# Which of the crystals that contain zinc has the effective electron mass we are after?

Which of 10 crystals that contain zinc has an effective electron mass of 0.209 mₑ, to within 0.040 mₑ? We calculate the effective electron mass for one candidate at a time, using PBEsol in VASP 6.6.1. Earlier calculations give the minimum direct gap for every candidate, as shown here.

```
candidate            minimum direct gap (eV)
ZnAg2HgAs2S6 (P1)                      1.480
La2ZnNiO6 (R-3)                        0.997
Zn4TeSe3 (P3m1)                        0.474
Zn2Cd4SeS5 (P3m1)                      0.637
Zn2Al2O5 (P6_3/mmc)                    2.047
Zn2GeSnN4 (Pc)                         0.779
TiZnO3 (I4/mcm)                        1.532
Zn4PbSeS4 (R3m)                        1.243
MgZn6O7 (C2/m)                         1.160
Zn2GePbO6 (R3)                         0.321
```

A helpful pattern from earlier results on crystals that contain zinc is that a larger minimum direct gap usually comes with a larger effective electron mass. We follow it when choosing.

Our first calculation is for Zn2Al2O5, and it gives 0.298 mₑ. We are above the target, so we go to TiZnO3, whose minimum direct gap is smaller at 1.532 eV. This gives 0.296 mₑ. The result is above the target, so the next candidate should have a smaller minimum direct gap. We choose ZnAg2HgAs2S6, with 1.480 eV, and get 0.574 mₑ. With ZnAg2HgAs2S6, we have moved away from the target despite the rule of thumb. The minimum direct gap alone does not decide the result, and we carry on searching. Since the value is too high, we look for a smaller minimum direct gap. MgZn6O7 has 1.160 eV, and its result is 0.203 mₑ. That is close enough to the target of 0.209 mₑ, so the search ends with this crystal.